At what biaxial strain in the (0001) plane is the density of FeCoSn2 (P6/mmm) equal to 7.89 g/cm³, within 0.02 g/cm³? We settle this with PBE calculations in VASP. Keep in mind that the runs are limited to 0, +1.2, +2.4 and +3.6 %.

Our first calculation is at 0 %, and it gives 8.32 g/cm³. The current value is too high. From physics, stretching a crystal usually lowers its density, so the search moves on to +2.4 %. The result is 8.03 g/cm³.

Going by a straight line through the two latest runs, the target sits at about +3.6 %. We run at +3.6 % and obtain 7.89 g/cm³. This lands close enough to 7.89 g/cm³, and we stop.

Here are all of these runs together, in the order in which we did them.

| strain (%) | density (g/cm³) |
|---|---|
| 0 | 8.32 |
| 2.4 | 8.03 |
| 3.6 | 7.89 |